I am looking for a crystal among 11 crystals that contain titanium whose formation energy is -0.53 eV/atom, give or take 0.04 eV/atom. Each candidate is calculated separately with PET-OMat-S in UPET. The table below lists the mean nearest-neighbour distance of each candidate from earlier calculations.

| candidate | structure | mean nearest-neighbour distance (Å) |
|---|---|---|
| TiAl2Co3 | P-3m1 | 2.496 |
| TiTaC2 | P-6m2 | 2.117 |
| TiNbMoC2 | R3m | 2.140 |
| ScTi2V | Pmm2 | 2.751 |
| Ti3SiGe4 | P-43m | 2.469 |
| Ti2TaNi6Pt3 | Pmm2 | 2.602 |
| HfTiSi2 | P2_1/m | 2.537 |
| TiW3Si8 | Immm | 2.622 |
| Zr3TiC4 | Pm-3m | 2.316 |
| HfTiVN3 | Imm2 | 2.110 |
| Ti3Co2PtSi2Ge | Amm2 | 2.418 |

I picked the candidate using earlier results for crystals that contain titanium, where the formation energy is mostly higher when the mean nearest-neighbour distance is larger.

First run: TiW3Si8, giving -0.36 eV/atom. Above the target, so next comes HfTiSi2, whose mean nearest-neighbour distance is smaller at 2.537 Å. It gives -0.78 eV/atom. A straight line through the last two results puts the target at a mean nearest-neighbour distance of about 2.588 Å. Of the remaining candidates, Ti2TaNi6Pt3 comes nearest (2.602 Å), and it gives -0.54 eV/atom. The result meets the target value -0.53 eV/atom, so this is the crystal I was looking for.